The question here is at which pressure the band gap of AlB3N4 (C2/m) reaches 3.177 eV, within 0.030 eV. We answer it with HSE06@PBE calculations in GPAW. The crystal structures had been relaxed with r2SCAN+D3(BJ) before these calculations. Only a fixed set of settings is available for runs, namely 0, 2, 4 and 6 GPa.

Our first run is at 0 GPa, with a result of 4.113 eV. The first run already used the setting at one end of the range, and the result came out too high. That leaves only the settings on one side, so the next run uses 4 GPa, which gives 3.236 eV. The last step went the right way but not far enough, so we go further, to 6 GPa. It gives 3.160 eV. This is close enough to 3.177 eV: 6 GPa gives 3.160 eV. That makes three runs altogether. Interpolated between the runs, exactly 3.177 eV falls at about 5.55 GPa.